# Which biaxial strain in the (0001) plane gives LaLuSO2 (P3m1) the strain normal to the plane we want?

At which biaxial strain in the (0001) plane does the strain normal to the plane of LaLuSO2 (P3m1) reach -1.42 %, within 0.20 %? I answer this with SevenNet-l3i5 calculations in SevenNet 0.13.0. Runs are available at -1.5, -0.75, +0.75 and +1.5 % and at no other setting.

I begin with -0.75 %, which yields 0.78 %.
The current result is too high. I use the fact that a crystal that is stretched in a plane usually gets thinner across it to choose the side, and run +1.5 %. The result is -1.56 %.
This is within the tolerance of the target, so I stop here after two runs.
Between the runs, an interpolation puts the exact value of -1.42 % at about +1.365 %.